Searching crystals that contain molybdenum for a chosen formation energy

Using LDA in VASP, we search 13 crystals that contain molybdenum for one with a formation energy of -1.0597 eV/atom, allowing a deviation of 0.0800 eV/atom. Candidates are calculated one at a time.

The mean nearest-neighbour distance of each candidate is known from earlier calculations and is listed below.

```
candidate  structure  mean nearest-neighbour distance (Å)
Re2MoO9       P4/mmm                                1.868
Rh2WMo        P4/mmm                                2.703
VCo2MoAs4      P-6m2                                2.366
MoO2        P4_2/mnm                                1.944
WMo3N4         P-3m1                                2.142
NbMo2      CdI2 type                                2.727
Ta4NbMoC6         Cm                                2.187
ZrMoN2        P4/mmm                                2.196
MoS2        P6_3/mmc                                2.383
VMoN2           P3m1                                2.078
TaW14Mo        I-42m                                2.565
TiMoC         I4_1md                                2.023
MoSeS            R3m                                2.427
```

Earlier results for crystals that contain molybdenum show that those with a larger mean nearest-neighbour distance mostly have a higher formation energy. We use this to guide the choice of the next candidate. The first candidate is MoO2, with a formation energy of -2.3448 eV/atom. The value lies below the target. We therefore choose a crystal with a larger mean nearest-neighbour distance, namely MoSeS (2.427 Å), which gives -0.9053 eV/atom. From a linear estimate, a mean nearest-neighbour distance of about 2.375 Å should hit the target. Of the remaining crystals, MoS2 is closest at 2.383 Å, and its result is -1.0937 eV/atom. The search ends here, as this crystal matches what we were looking for.